Aim of this series: pick out, from 13 crystals of space group C2/m that contain oxygen, a crystal with a band gap of 1.0 eV within 0.1 eV, calculating one candidate at a time with AM05 in SIESTA. Candidates, with their mean atomic mass already known:

```
candidate   mean atomic mass (u)
MgZn2Hg2O5                 63.62
Li3Ni2SbO6                 29.66
Hf5P5O2                    89.94
HfSi3O8                    32.56
AgBiO2                     87.21
BaBiO3                     78.86
LaTaO4                     63.98
YTaO4                      55.64
FeRuBi2O6                  67.09
LaMg2NbO6                  37.64
ScTaO4                     48.32
MgV2O6                     24.69
ScAlO3                     23.99
```

Previous results for crystals of space group C2/m that contain oxygen had shown that the band gap was mostly smaller where the mean atomic mass was higher. This was used to pick candidates. The first crystal calculated was MgV2O6, with a result of 2.6 eV. Since the value was too high, the next candidate needed a higher mean atomic mass. ScTaO4, at 48.32 u, was run and gave 3.5 eV. Contrary to the guide, ScTaO4 gave a result further from the target, which showed that the mean atomic mass was not all that counted. Search continued. Since the value was too high, the next candidate needed a higher mean atomic mass. AgBiO2, at 87.21 u, was run and gave 1.0 eV. That matched the target of 1.0 eV within the tolerance, and the search among crystals stopped here.